We look for a crystal with an ionisation energy of 5.9 eV within 0.1 eV among 10 films with (100) faces. Each candidate gets its own PBEsol calculation in VASP 6.6.1.

From earlier calculations we already know the mean nearest-neighbour distance of every candidate. The table collects these values.

| candidate | crystal structure | film | mean nearest-neighbour distance (Å) |
|---|---|---|---|
| NaZnSb(100) | P4/nmm | 8.8 Å | 2.8110 |
| Sc2GeTe4(100) | I-4m2 | 8.7 Å | 2.7901 |
| NaMgAs(100) | P4/nmm | 10.9 Å | 2.7170 |
| TiGeO4(100) | I-4m2 | 5.6 Å | 1.8253 |
| MgZn3Hg2O6(100) | C2 | 10.1 Å | 1.9576 |
| HfO2(100) | P4_2/nmc | 14.2 Å | 2.0236 |
| ScInN2(100) | C2/m | 6.9 Å | 2.2191 |
| Ag3PS4(100) | Pmn2_1 | 3.8 Å | 2.1628 |
| AlCuO2(100) | Pna2_1 | 5.2 Å | 1.8119 |
| MgZn3CdSe5(100) | Imm2 | 6.1 Å | 2.4486 |

We let earlier results guide the choice: for films with (100) faces, the ionisation energy is mostly lower where the mean nearest-neighbour distance is larger. The search begins with NaMgAs(100) and obtains 4.2 eV. That is too low, so we take a crystal with a smaller mean nearest-neighbour distance: HfO2(100), with 2.0236 Å. It gives 5.7 eV. Fitting a straight line to the last two results places the target at a mean nearest-neighbour distance of about 1.9311 Å. MgZn3Hg2O6(100), at 1.9576 Å, is the closest of those left, and its result is 5.9 eV. The result satisfies the target 5.9 eV, so the search ends here. It takes three runs.